We search for the biaxial strain in the (100) plane that brings the in-plane stress of B3PN2 (I-4m2) to 9.264 GPa within 1.000 GPa, using PBEsol in Quantum ESPRESSO 7.5. Runs are available at -2, -1, +1 and +2 % and at no other setting.

The first run, at −2 %, gives −15.076 GPa. The value so far is too low. Since more stretching needs more tensile stress, the search moves to +1 %, which gives 6.777 GPa. The change points the right way but falls short. We go on to +2 % and obtain 13.051 GPa. The search ends without a suitable setting. The target of 9.264 GPa lies between the results for +1 % and +2 %, which are neighbours, but neither falls within the tolerance. The closest is +1 %, with 6.777 GPa, and a straight line between the two results reaches the target at about +1.4 %.

The next table gives each run from the description above in its original order.

| strain (%) | in-plane stress (GPa) |
|---|---|
| −2 | −15.076 |
| 1 | 6.777 |
| 2 | 13.051 |